For SrCaTiSnO6 (I-4) we ask which biaxial strain in the (100) plane gives a mean nearest-neighbour distance of 2.077 Å within 0.001 Å. The answer comes from a series of PET-OMat-S calculations carried out in UPET 0.3.1. The available settings are -1.5, -1, -0.5 and 0 %, and no others can be used for a run.

The starting run at 0 % comes out at 2.096 Å.

At this point the value is too high. Recall that stretching a crystal usually moves its atoms apart. Following this, we move to −0.5 %, which gives 2.090 Å.

Fitting a straight line through the last two results gives about −1.58 %. The next run is at −1.5 %, as close as we can get, and it gives 2.077 Å.

Since this lies within the tolerance, we stop here.